## Locating a crystal with a given maximum zone-centre phonon frequency without LO shift among crystals that contain aluminium

A maximum zone-centre phonon frequency without LO shift of 426.0 cm⁻¹ is wanted, within 20.0 cm⁻¹. The candidates are 13 crystals that contain aluminium. Each is calculated in turn, with PET-MAD-S 1.6 in UPET.

The bulk modulus of each candidate is known from earlier calculations. The values are listed below.

| candidate | structure | bulk modulus (GPa) |
|---|---|---|
| TiNbAl6 | P4/mmm | 110 |
| AlW3C2 | P6_3/mmc | 244 |
| YAl2InN4 | P3m1 | 154 |
| MgZrAlIr | F-43m | 133 |
| Al5GaAs3P3 | Cm | 73 |
| Al3B2As3P2 | Imm2 | 91 |
| Al2GaIn2N5 | Cm | 176 |
| Al4SbAs2P | Pm | 65 |
| Al3Ga2InSb6 | P31m | 49 |
| AlInTe2 | R-3m | 40 |
| YSc2Al2N5 | R-3m | 203 |
| LiAl2AgS4 | I-4 | 54 |
| AlRuWC | P-6m2 | 243 |

For crystals that contain aluminium, earlier results indicate that bulk modulus and maximum zone-centre phonon frequency without LO shift mostly rise together. The candidates are chosen with this in mind.

A first calculation is made for Al4SbAs2P. It gives 396.8 cm⁻¹. Too low a value is found. Next comes Al3B2As3P2, whose bulk modulus is higher, at 91 GPa. The result is 646.7 cm⁻¹. From a straight line through the last two results, about 68 GPa is expected for the bulk modulus. Al5GaAs3P3 is nearest among those left, with 73 GPa. It gives 429.3 cm⁻¹. The target of 426.0 cm⁻¹ is met by this crystal. The search stops here.